Selecting from crystals of four elements by band gap

Target: a band gap of 1.39 eV, within 0.10 eV, among 10 crystals of four elements. Candidates are run one by one with PBEsol in GPAW. Structural relaxation used a different method, r2SCAN.

The mean atomic mass of each candidate is already known:

| candidate | mean atomic mass (u) |
|---|---|
| MgCdW2O8 (P2) | 52.70 |
| Cd2GeSn2O8 (C2/m) | 50.99 |
| CuAgGeS3 (Cm) | 56.70 |
| Si2GeSnO8 (P3m1) | 31.29 |
| La2HfTiO7 (Imma) | 56.02 |
| InPbBiTe4 (I-4m2) | 148.77 |
| InBSbP (P3m1) | 69.59 |
| Hf2TiMoO8 (Pmm2) | 52.40 |
| K2Na2I2O (I4/mmm) | 56.28 |
| GeSnTeS (P4/mmm) | 87.75 |

Earlier results for crystals of four elements show that those with a higher mean atomic mass mostly have a smaller band gap. This guides the choice here.

The first candidate is La2HfTiO7. Its band gap comes out at 3.11 eV.

That is too high, so a crystal with a higher mean atomic mass is next: GeSnTeS, at 87.75 u. It gives 0.00 eV.

A linear estimate gives a mean atomic mass of about 73.57 u. The closest remaining candidate is InBSbP, at 69.59 u, with 0.00 eV.

The result falls short, so the search moves to a lower mean atomic mass: K2Na2I2O (56.28 u) yields 1.33 eV.

This is the crystal that was sought, and the search ends.